Sought: which of 14 crystals of space group P4/mmm has a mean nearest-neighbour distance of 2.6170 Å, within 0.0400 Å. The mean nearest-neighbour distance is calculated with r2SCAN+rVV10 in VASP 6.6.1, one candidate at a time. For guidance, the already known mean atomic mass of every candidate is tabulated below.

| candidate | mean atomic mass (u) |
|---|---|
| HgPbTe2 | 165.7 |
| NbWSi4 | 64.8 |
| ScAlRh2 | 69.4 |
| ScInN2 | 46.9 |
| FePt | 125.5 |
| Ca2SnPBr3 | 67.1 |
| CuIr | 127.9 |
| BaScO2F | 46.7 |
| GeSiC2 | 31.2 |
| Sb | 121.8 |
| CoNiSi4 | 38.3 |
| AlInAs2 | 72.9 |
| HfSiN2 | 58.6 |
| LaScAl2O6 | 33.4 |

Previous results for crystals of space group P4/mmm indicate that a higher mean atomic mass mostly comes with a larger mean nearest-neighbour distance. Candidates were chosen with this in mind. First candidate: GeSiC2. Result: 2.1004 Å. Too low. Next comes AlInAs2, whose mean atomic mass is higher (72.9 u). Result: 2.7357 Å. From a straight line through the two latest results, a mean atomic mass of about 65.1 u is expected to meet the target. NbWSi4, with 64.8 u, is nearest among the remaining ones. Result: 2.6242 Å. This crystal is the one sought, and the search ends.